# Finding a crystal with a chosen elastic constant C33 among crystals of two elements

Out of 11 crystals of two elements, the goal is one with an elastic constant C33 of 192.83 GPa, within 3.00 GPa. Candidates are calculated one after another with LAK in VASP 6.6.1. From earlier calculations we already know the volume per atom of each candidate:

```
candidate  structure  volume per atom (Å³)
Si3Sn          P-4m2                  24.0
AlAs        wurtzite                  23.6
AlP         wurtzite                  20.8
InP         wurtzite                  26.7
GaP         wurtzite                  21.0
Mg3Sb2         P-3m1                  26.9
AlSb        wurtzite                  30.8
SiGe            R-3m                  22.0
Mg3As2         P-3m1                  21.4
GaSb        wurtzite                  30.8
Si3Ge          P-4m2                  21.2
```

For crystals of two elements, previous results suggest that the volume per atom and the elastic constant C33 tend to move in opposite directions. So a candidate with a larger volume per atom is likely to have a lower elastic constant C33. First up is Mg3As2, with an elastic constant C33 of 105.73 GPa. To bring the value up, the next candidate needs a smaller volume per atom. That is AlP, with 20.8 Å³, which gives 192.38 GPa. So this crystal is the one, found after two runs.